Our goal here is a lattice parameter a of 4.200 Å for CdSnSbI (Pmmn), within 0.001 Å. We vary the pressure and calculate each setting with PBE+D3(BJ) in VASP. The settings we can actually compute are 0, 0.5, 1, 1.5 and 2 GPa, and that is the full list.

We start at 0 GPa and get 4.208 Å. Right now we are too high. Here the physics helps: pressure usually shortens the lattice parameters. That points us to 1 GPa, which gives 4.193 Å. Fitting a straight line to the last two results, we land at roughly 0.53 GPa. The closest setting is 0.5 GPa, and there we get 4.200 Å. That is within the tolerance, so we stop here after three runs.